Using rigid-ion Morse in LAMMPS 22 Jul 2025, I look for the pressure at which the density of TiSiO4 (R-3m) equals 2.071 g/cm³, within 0.007 g/cm³. For this exercise, runs are possible at 0, 2, 4 and 8 GPa only.

Starting at 0 GPa, I obtain 1.937 g/cm³. The current result is too low. I use the fact that pressure raises the density to choose the side, and run 2 GPa. The result is 1.972 g/cm³. The linear estimate from the last two runs is about 7.7 GPa. I use 8 GPa, the nearest available setting, which gives 2.068 g/cm³. The result lies within the tolerance, so I am done after three runs.